### Selecting a crystal with a target minimum direct gap from crystals of space group Cm

Which of 13 crystals of space group Cm reaches a minimum direct gap of 1.591 eV, within 0.070 eV? To answer this, the minimum direct gap is calculated with PBE in SIESTA 5.4.2, one candidate after another.

As a starting point, the table below collects the volume per atom of each candidate, as obtained in earlier calculations.

```
candidate      volume per atom (Å³)
Mg3ZnCd2Se3S3                  25.9
MgZnSe2                        25.8
Zn6SnTe6Se                     29.2
B4PN3                           7.4
Al4Sb3As                       28.8
AlGa2InO6                      11.7
AlGaInAs3                      25.7
InB2PN2                        15.8
YAl2Ga2N5                      10.5
Al6PN5                         12.1
Al3GaSb3P                      27.9
Sc2GaIn2N5                     12.0
Al2AsP                         22.5
```

Among crystals of space group Cm, a larger volume per atom has mostly gone together with a smaller minimum direct gap in earlier results, which provides a guide for the search.

The first candidate is Zn6SnTe6Se, and its minimum direct gap is calculated to be 0.675 eV. The result is too low, so a candidate with a smaller volume per atom is needed, and InB2PN2, at 15.8 Å³, gives 0.910 eV. Because the value is below the target, YAl2Ga2N5 is tried next, since its volume per atom of 10.5 Å³ is smaller. It returns 1.883 eV. A straight line through the last two results puts the target at a volume per atom of about 12.1 Å³. Among the remaining candidates, Al6PN5 comes nearest, with 12.1 Å³, and it gives 0.678 eV. Drawing a straight line through the two most recent results places the target near a volume per atom of 10.9 Å³, so AlGa2InO6, the closest of those left at 11.7 Å³, is calculated next and yields 2.027 eV. The result lies above the target, so the next candidate should have a larger volume per atom. This is Sc2GaIn2N5, whose volume per atom is 12.0 Å³, and it yields 1.544 eV. The search therefore ends with this crystal, which matches the target of 1.591 eV after six runs.